Matching a required band gap within a set of crystals that contain sulfur

This record covers a search among 15 crystals that contain sulfur for a band gap of 1.14 eV within 0.10 eV. The band gap of each candidate was calculated individually, using HSEsol in the unnamed plane-wave code. All calculations used structures previously relaxed at the r2SCAN level.

The mean atomic mass was known for each candidate in advance:

| candidate | structure | mean atomic mass (u) |
|---|---|---|
| ZnS | wurtzite | 48.72 |
| W2MoS9 | Cmmm | 62.68 |
| Cd2SeS | I-42d | 83.96 |
| MgCu2SnS4 | I-4 | 49.79 |
| Zn3SeS2 | P-3m1 | 56.54 |
| TaCu3S4 | P-43m | 62.48 |
| Yb4SeS3 | Pm-3m | 108.42 |
| Sn4TeSe2S5 | Cm | 76.72 |
| GeSnS4 | I-4 | 53.26 |
| Hg2SeS | I-42d | 128.05 |
| ZnS | R3m | 48.72 |
| YbS | rock salt | 102.56 |
| Hf4TeSe2S5 | Cm | 96.65 |
| CsCuMoS4 | F-43m | 60.09 |
| GeSb2S4 | I-4m2 | 63.48 |

Earlier results for crystals that contain sulfur showed that those with a higher mean atomic mass mostly had a smaller band gap. This trend was used to choose the next candidate.

The initial candidate, TaCu3S4, yielded a band gap of 2.89 eV. The value was above the target. Hf4TeSe2S5 followed, with a higher mean atomic mass of 96.65 u, and yielded 0.60 eV. The last two results, joined by a straight line, indicated a mean atomic mass of roughly 88.59 u. The next candidate was Cd2SeS (83.96 u), giving 1.61 eV. The search ended without a match. Based on the results so far and the rule that guided the search, the wanted crystal was expected to have a mean atomic mass between 83.96 u and 96.65 u, but none of the untried candidates fell in that range. The closest result was that of Cd2SeS, at 1.61 eV.